The question addressed here was at which biaxial strain in the (001) plane the minimum direct gap of Ge2SnPbSe4 (Pm) would equal 0.673 eV to within 0.003 eV. It was answered with rVV10 calculations in the unnamed code. The grid of settings comprised 0, +0.75, +1.5 and +2.25 % only.

A first calculation was made at 0 % and gave 0.638 eV.
A value that was too low came from the first run, which used an extreme setting. The remaining settings all lay on one side, so +1.5 % was taken next, with a result of 0.679 eV.
The target was bracketed by 0 % and +1.5 %, and a run at +0.75 % in between gave 0.672 eV.
The value was within the tolerance, and the search was complete after three runs.
The setting at which exactly 0.673 eV would be reached, interpolated between the runs, was about +0.857 %.